At which pressure does the lattice parameter a of NaLiAs2F12 (R-3m) come to 5.452 Å, within 0.010 Å? This was determined from PBE calculations in VASP 6.6.1. The available settings are limited to 0, 1.5, 3, 4.5 and 6 GPa.

A first calculation was made at 0 GPa, giving 5.548 Å.

The value so far is too high. Since pressure usually shortens the lattice parameters, the next run uses 3 GPa, which gives 5.373 Å.

The linear estimate based on the last two points is about 1.6 GPa. Since 1.5 GPa is the nearest setting that can be used, it was run next and yields 5.448 Å.

That lies within the tolerance, and no further runs were needed.